The question for this part of the work was which of 9 crystals that contain antimony reaches a shear modulus of 41.7 GPa, within 0.9 GPa. We answered it with MACE-MPA-0 calculations in MACE, one candidate after another.

The table below lists the volume per atom of the candidates, taken from calculations carried out earlier.

```
candidate       structure  volume per atom (Å³)
Ba2LaSbO6             R-3                 16.61
PdPt3BiSb7             R3                 23.94
Al3GaSbAs3           Pmm2                 24.91
In2SbP               P3m1                 31.15
GaIn3Sb2As2          P3m1                 31.54
Al3Sb2As             Cmcm                 21.72
GdMn2Sb2            P-3m1                 24.46
Al2GaIn3Sb3As3         Pm                 29.48
Mn4CoNiCu2Sb4       I-42m                 17.90
```

Since earlier work on crystals that contain antimony found that a larger volume per atom usually accompanies a lower shear modulus, the candidates were chosen with this in mind.

The first candidate was Al3GaSbAs3, whose shear modulus came out as 30.0 GPa.

This is too low, so we turned next to a crystal with a smaller volume per atom, namely Ba2LaSbO6, whose volume per atom is 16.61 Å³. It gave 43.1 GPa.

Drawing a straight line through the two most recent results points to a volume per atom of roughly 17.50 Å³. Among the candidates left, Mn4CoNiCu2Sb4 lies closest, at 17.90 Å³, and its calculation returned 42.0 GPa.

The search therefore stopped with this crystal as the one being looked for.